We sought the biaxial strain in its plane at which the minimum direct gap of Sb2TeSe2 (single layer) reaches 0.91 eV, within 0.01 eV. The minimum direct gap was calculated with PBE in GPAW. Only 0, +1.5, +3 and +4.5 % are available as settings for the runs.

We started at 0 %. This gives 1.04 eV. The first run, at one end of the range of settings, gave a value above the target. All remaining settings lay on one side of it. We therefore ran +3 % next, which gave 0.95 eV. The linear estimate is +4.3 %. The nearest setting we can use is +4.5 %. It gives 0.91 eV. The search stops here, since the result matches 0.91 eV within the tolerance.